Searching crystals of space group I-42m for a chosen effective hole mass

Candidate by candidate, LDA calculations in CP2K test 9 crystals of space group I-42m for an effective hole mass within 0.1 mₑ of 1.6 mₑ.

From earlier calculations, the band gap of each candidate is known. The values are as follows.

| candidate | band gap (eV) |
|---|---|
| Ga4AsP3 | 1.299 |
| Cs2HgSnTe4 | 0.529 |
| MgCd2HgSe4 | 0.474 |
| Mg2GaAgSe4 | 1.136 |
| Rb2GaInSe4 | 1.859 |
| K2GaInSe4 | 1.827 |
| Mg2AlAgS4 | 2.156 |
| Cs2GaInSe4 | 1.770 |
| Zn2GaAgS4 | 1.393 |

The search draws on a trend in earlier results for crystals of space group I-42m. Those with a larger band gap mostly show a larger effective hole mass. The first candidate is Zn2GaAgS4, and its effective hole mass comes out at 0.4 mₑ. Since the value lies below the target, we choose Mg2AlAgS4 for its larger band gap, 2.156 eV. Its result is 1.6 mₑ. The result meets the target of 1.6 mₑ, so this crystal is the answer.